Using PBE+D3(BJ) in VASP, we calculate the lattice parameter c of GaIn3TeSe3 (P3m1) at several settings of the pressure, looking for the one that gives 16.629 Å within 0.020 Å. Runs are available at 0, 0.5, 1 and 2 GPa and at no other settings.

To begin, we try 0 GPa. The result is 16.774 Å. The result is too high, and pressure usually shortens the lattice parameters. Following that, we choose 1 GPa for the next run and obtain 16.502 Å.

A straight line through the last two runs reaches the target at about 0.53 GPa. The nearest available setting is 0.5 GPa, which gives 16.624 Å. This result is close enough to the target, so the search stops after three runs.